Among 9 crystals that contain gallium, a crystal is sought whose volume per atom is 13.786 Å³, within 0.400 Å³. Each candidate is calculated in turn with PBE, using ABINIT.

The table below gives the known mean atomic mass of every candidate.

```
candidate           mean atomic mass (u)
GaB3P4 (P-43m)                     28.26
Y2Sc3GaN6 (C2/m)                   38.87
Ga2AsP (P-4m2)                     61.34
ScGa3 (Cu3Au type)                 63.53
AlGaIn2N4 (Pm)                     47.80
Al3GaO6 (R32)                      24.67
Ga2InN3 (P3m1)                     49.38
Al2GaN3 (P6_3mc)                   27.62
Ga4As3P (P3m1)                     66.83
```

Within crystals that contain gallium, earlier data show that crystals with a higher mean atomic mass mostly also have a larger volume per atom. This is used to direct the search.

The search begins with Al3GaO6. Its volume per atom is calculated as 9.041 Å³. The value lies below the target. The next candidate has a higher mean atomic mass: Y2Sc3GaN6, at 38.87 u, which gives 12.389 Å³. From a straight line through the last two points, a mean atomic mass of about 44.80 u is expected to meet the target. AlGaIn2N4 comes closest at 47.80 u and gives 13.437 Å³. This matches the target of 13.786 Å³ within the tolerance, so the search is complete.